Tuning the in-plane stress of WS2 (R3m) by biaxial strain in the (10-10) plane

At what biaxial strain in the (10-10) plane does the in-plane stress of WS2 (R3m) reach 1.383 GPa, within 0.300 GPa? Calculations with GFN1-xTB in tblite were used to find out. Calculations are available only at the following settings: -2, -1, +1 and +2 %.

At +2 %, the starting point, the result is 2.580 GPa.

The value so far is too high. Since more stretching needs more tensile stress, the next setting to try is +1 %, which gives 1.391 GPa. The search is finished: the result lies within the tolerance, reached in two runs.